Pressure required for a target maximum zone-centre phonon frequency without LO shift in InAg3 (Cu3Au type)

The aim is the pressure at which InAg3 (Cu3Au type) has a maximum zone-centre phonon frequency without LO shift of 175.56 cm⁻¹, within 3.00 cm⁻¹. Runs with PBEsol in VASP are used to find it. Runs are available only at 0, 5, 10, 15 and 20 GPa.

The search starts at 15 GPa, which gives 206.12 cm⁻¹. Too high, but the direction is not yet known, so the next run is at 10 GPa. It gives 192.42 cm⁻¹.

By a straight line through the two latest values, the target lies at about 3.8 GPa. At 5 GPa, the nearest setting, the result is 176.44 cm⁻¹. This lies within the tolerance of the target, so the search ends.